This search concerns 11 crystals of space group Imm2, of which one with a bulk modulus within 9.0 GPa of 175.3 GPa is to be found. Each candidate is evaluated separately in SevenNet with SevenNet-0. For each candidate, the formation energy has been obtained in earlier calculations. These values are listed here.

```json
[
  {"candidate": "MgHg2Te2S", "formation energy (eV/atom)": -0.462},
  {"candidate": "Ti4MoCN4", "formation energy (eV/atom)": -1.327},
  {"candidate": "Hf2Ti2NbC4N", "formation energy (eV/atom)": -1.054},
  {"candidate": "AlGaInP3", "formation energy (eV/atom)": -0.420},
  {"candidate": "VW3Si5", "formation energy (eV/atom)": -0.395},
  {"candidate": "Si4Ge3Sn3", "formation energy (eV/atom)": 0.082},
  {"candidate": "In5Sb2As3", "formation energy (eV/atom)": -0.176},
  {"candidate": "Si2Ge3Sn", "formation energy (eV/atom)": 0.019},
  {"candidate": "ZrHfNb2W2", "formation energy (eV/atom)": -0.067},
  {"candidate": "TaNb5As2P4", "formation energy (eV/atom)": -0.832},
  {"candidate": "CuAuSn2", "formation energy (eV/atom)": -0.111}
]
```

Earlier results for crystals of space group Imm2 show that those with a higher formation energy mostly have a lower bulk modulus. This is used to guide the choice of candidates. The search begins with AlGaInP3, giving 72.5 GPa. To bring the value up, the next pick had a lower formation energy. It was TaNb5As2P4, whose formation energy was -0.832 eV/atom, and the result was 175.1 GPa. The target of 175.3 GPa is thereby met within the tolerance, and this crystal is identified as the one sought.